The formation energy of Cs4ZrHfI12 (R-3m) should reach -1.62 eV/atom within 0.01 eV/atom. The share of I replaced by Br is varied to find the point. Method: PBEsol, program: the unnamed code. The choice is limited to 0, 33.3, 41.7, 91.7 and 100 %. Runs at other settings are not possible.

The first run is at 100 %. It gives -1.83 eV/atom. Run one was at an extreme setting. The value was below the target. Only one direction is left to search. 91.7 % was tried next. Result: -1.80 eV/atom. The last two points on a straight line give about 41.9 % for the target. The run goes to 41.7 %, the nearest option, and gives -1.62 eV/atom. This lies within the tolerance. The search ends.